### Finding the isotropic strain at which MgTe (wurtzite) reaches a target volume per atom

Task: find the isotropic strain that gave MgTe (wurtzite) a volume per atom of 33.0 Å³, to within 0.1 Å³. The calculations were done with PBEsol in the unnamed plane-wave code. Calculations were limited to the settings -3, -2.4, -1.8, -1.2, -0.6 and 0 %.

The first run, at −3 %, gave 30.5 Å³. Given a value that was too low, and given that a stretched lattice has more volume per atom, the search moved to −1.2 %. The calculation returned 32.2 Å³.

Drawing a straight line through the last two results, we estimated the target at about −0.35 %. We ran at −0.6 %, the nearest available setting, and obtained 32.8 Å³. The direction was right, though the step was too small. A run at 0 %, further along, gave 33.4 Å³. The search stopped at the neighbouring settings −0.6 % and 0 %. Their results enclosed the target of 33.0 Å³, yet neither came within the tolerance. Of the two, −0.6 % came closer, giving 32.8 Å³. Interpolating in a straight line gave an estimate of about −0.40 %.